Which of 11 point defects in crystals that contain aluminium has a change in volume per atom of 12.08 %, to within 0.10 %? We calculate the change in volume per atom with GFN1-xTB in tblite 0.8.0, one candidate at a time. Below is the distance to the site's neighbours of each candidate, taken from earlier calculations.

| candidate | crystal structure | defect | mean distance to neighbours (Å) |
|---|---|---|---|
| AlGa3O6 | Cm | Si-doped, cell of 30 atoms | 1.665 |
| Al3Ga4As7 | Cm | Te-doped, cell of 28 atoms | 2.658 |
| Al4AsP3 | Amm2 | 25% Pb | 2.734 |
| Al2Ga3SbAs4 | R3m | C-doped, cell of 30 atoms | 2.105 |
| Al2Ga4As5N | Pm | Sn-doped, cell of 24 atoms | 2.593 |
| Al3Ga2As5 | R3m | In-doped, cell of 30 atoms | 2.651 |
| Al5As4P | R3m | Cd-doped, cell of 30 atoms | 2.683 |
| Al7GaP8 | Pm | As-doped, cell of 32 atoms | 2.469 |
| AlGa2InAs4 | R3m | Hg-doped, cell of 48 atoms | 2.686 |
| AlGa3As2P2 | Pmm2 | 16.7% Cd | 2.675 |
| AlGaInP3 | P3m1 | Hg-doped, cell of 36 atoms | 2.615 |

For point defects in crystals that contain aluminium, earlier results suggest that distance to the site's neighbours and change in volume per atom mostly rise together. A candidate with a larger distance to the site's neighbours is therefore likely to have a larger change in volume per atom, and we choose accordingly.

The first candidate is Hg-doped AlGa2InAs4, and its change in volume per atom comes out as 0.65 %.

Too low, then, and so the next candidate should have a larger distance to the site's neighbours. We take Al4AsP3 with 25% Pb (2.734 Å) and find 12.10 %.

This is the crystal we were looking for, and the search ends here after two runs.